### Selecting among crystals that contain nitrogen by shear modulus

The question is which of 10 crystals that contain nitrogen has a shear modulus of 121 GPa, within 5 GPa. The shear modulus is calculated with PET-MAD-S 1.6 in UPET, for one candidate at a time.

Below, the volume per atom of each candidate is given. All values stem from earlier calculations.

```
candidate   structure  volume per atom (Å³)
MgGeN2            R3m                11.938
TiTaN2          P-6m2                10.034
ZrHf2Ti2N5        R3m                10.908
Zr3HfC2N2          Cm                12.473
ScInN2           Pmmm                11.916
KYCdN2          P-4m2                22.605
Ta2Nb3C2N3       Amm2                11.131
ZrZnN2           P3m1                12.236
CrN           WC type                 8.093
Y3Al2InN6        P3m1                15.060
```

Earlier work on crystals that contain nitrogen gives a rule. A larger volume per atom mostly means a lower shear modulus. The search follows this rule.

1. The first calculation is for ZrZnN2. Its shear modulus is 90 GPa.
2. This is too low. So the next candidate should have a smaller volume per atom. It is TiTaN2, with a volume per atom of 10.034 Å³. It gives 200 GPa.
3. A straight line through the last two results puts the target at a volume per atom of about 11.615 Å³. Of the candidates left, ScInN2 comes nearest, at 11.916 Å³. It gives 123 GPa.

This is the crystal that was looked for. The search ends here.